The question is simple to state: what pressure gives TiReSeS3 (P3m1) a volume per atom of 16.7 Å³, to within 0.1 Å³? Calculations with PBE+D3(BJ) in GPAW 26.7.0 provide the answer. I can only run the calculation at the following settings: 0, 1.5, 3 and 6 GPa.

My first run is at 0 GPa. The result is 18.4 Å³.

My result is too high at this point. Since pressure lowers the volume per atom, the next setting should be 3 GPa. It gives 17.4 Å³.

Fitting a straight line through the two latest runs, I estimate 5.1 GPa. At 6 GPa, the closest setting available, the value is 16.8 Å³.

The result is close enough to the target, so I end the search after three runs.